Finding the share of Co replaced by Pt that gives Co (fcc) the wanted maximum atomic spin moment

To find the share of Co replaced by Pt that brings the maximum atomic spin moment of Co (fcc) to 1.902 μB, within a tolerance of 0.030 μB, a sequence of OFR2 calculations was run with VASP. It should be kept in mind that the available settings are limited to 0, 12.5, 50 and 87.5 %.

The first run, at 87.5 %, gives 2.214 μB. A value that is too high at the very end of the range leaves only the settings on one side to be tried, and the search accordingly moved to 12.5 %, where the result was 1.786 μB. A straight line through the last two runs reaches the target at about 33 %, and the nearest available setting, 50 %, gives 1.916 μB. Since this meets the target of 1.902 μB within the tolerance, the search ended here, having required three runs in all.